Calculations with ABINIT at the PBE level are used to find the number of layers at which PtS2 (CdI2 type) has a band gap of 0.38 eV ± 0.06 eV. All structures had been relaxed beforehand using PBE+D3(BJ). Runs exist for 1, 2, 3 and 4 layers only. Other settings are not covered.

The first run, at 2 layers, gives 0.76 eV. Since the result exceeds the target and one run cannot show the trend, 1 layer is tried next. Result: 1.80 eV. Since the last step went the wrong way, 3 layers is tried on the other side. Result: 0.56 eV. The change was in the right direction but short of the target. At 4 layers, the result is 0.41 eV. This is within the tolerance, and the search ends.